We search 10 crystals of space group R3m that contain phosphorus for one with a Young's modulus of 103.67 GPa, within 3.00 GPa. One candidate at a time is calculated with PBE in VASP 6.6.1. Earlier calculations give the volume per atom of each candidate, as listed below.

| candidate | volume per atom (Å³) |
|---|---|
| Al5As2P3 | 21.9 |
| KScPBr | 27.2 |
| Ga5SbAs2P2 | 23.7 |
| Ga3InSbP3 | 24.3 |
| Al5As2PN2 | 17.4 |
| Ga2AsP | 22.3 |
| CsScPBr | 30.3 |
| Al7As5P2 | 22.7 |
| RbScPBr | 28.7 |
| NaScPBr | 23.8 |

To decide which candidate to try, we use what is known about crystals of space group R3m that contain phosphorus. Earlier results show that those with a larger volume per atom mostly have a lower Young's modulus.

Candidate 1 is KScPBr, with a calculated Young's modulus of 45.07 GPa. This is too low, so the next candidate should have a smaller volume per atom. We take Al5As2P3, whose volume per atom is 21.9 Å³. It gives 110.70 GPa. This is too high, so the next candidate should have a larger volume per atom. We take Ga2AsP, whose volume per atom is 22.3 Å³. It gives 111.65 GPa. Ga2AsP gives a result further from the target, although the rule of thumb suggested otherwise. Other factors besides the volume per atom play a role. The search continues. To lower the result, we choose a larger volume per atom. The candidate NaScPBr (23.8 Å³) gives 48.92 GPa. From the last two results, a straight line points to a volume per atom near 22.5 Å³. Al7As5P2 is nearest among those left, with 22.7 Å³, and gives 104.91 GPa. This crystal meets the target of 103.67 GPa within the tolerance. The search ends here, after five runs.